Target density for EuH2 (Pnma): search over biaxial strain in the (001) plane

The search looks for the biaxial strain in the (001) plane that brings the density of EuH2 (Pnma) to 6.55 g/cm³ within 0.01 g/cm³, using SevenNet-l3i5+D3(BJ) calculations in SevenNet. Only the settings -1.5, -0.75, 0, +0.75 and +1.5 % are available for runs.

A first run at 0 % yields 6.60 g/cm³. So far the value is too high. Given that stretching a crystal usually lowers its density, +0.75 % is run next and produces 6.55 g/cm³. This is within the tolerance, so the search ends.